## The longitudinal speed of sound of crystals that contain selenium and a search for a target value

We have 12 crystals that contain selenium to choose from. We want one with a longitudinal speed of sound of 4.19 km/s, give or take 0.05 km/s. Each candidate is calculated in turn with PET-OMat-S+D3(BJ) in UPET. The table below lists the mean nearest-neighbour distance for every candidate, taken from earlier calculations.

```
candidate    structure  mean nearest-neighbour distance (Å)
Zn8Te7Se          Pmm2                               2.5891
HgCdSe2            R3m                               2.6615
Zn3HgSe4          P3m1                               2.4767
MgMnSe2             Cm                               2.5231
Na2CdSe2          Ibam                               2.7467
Cd8Te7Se          Pmm2                               2.7804
BeCd5SeS5           Cm                               2.4015
Zn2CdTe2Se       I-4m2                               2.5963
RbKSe3              Cm                               2.7962
Mg2Cd2HgSe5         C2                               2.5888
Zn2TeSe            R3m                               2.4995
Hg2TeSe            R3m                               2.7160
```

Earlier results for crystals that contain selenium show that those with a larger mean nearest-neighbour distance mostly have a lower longitudinal speed of sound. We use this to guide the choice. First up is Cd8Te7Se, with a longitudinal speed of sound of 3.14 km/s. That is too low. So next we pick a crystal with a smaller mean nearest-neighbour distance: MgMnSe2, at 2.5231 Å. It gives 4.20 km/s. MgMnSe2 gives 4.20 km/s. That meets the target of 4.19 km/s. It took two runs.